# Finding the biaxial strain in the (001) plane that gives InAgBi2 (Immm) a chosen density

Runs with PBE in VASP are used to find the biaxial strain in the (001) plane that brings the density of InAgBi2 (Immm) to 9.252 g/cm³, within 0.010 g/cm³. Calculations are available only at -2, -1, 0, +1 and +2 %.

At -1 %, the first run gives 9.317 g/cm³. So far the result is too high, and stretching a crystal usually lowers its density. The search therefore continues with +1 %, giving 9.206 g/cm³.

The last two runs, joined by a straight line, point to about +0.2 %. At 0 %, the nearest available setting, the value is 9.256 g/cm³. The search therefore ends, since the result is within the tolerance.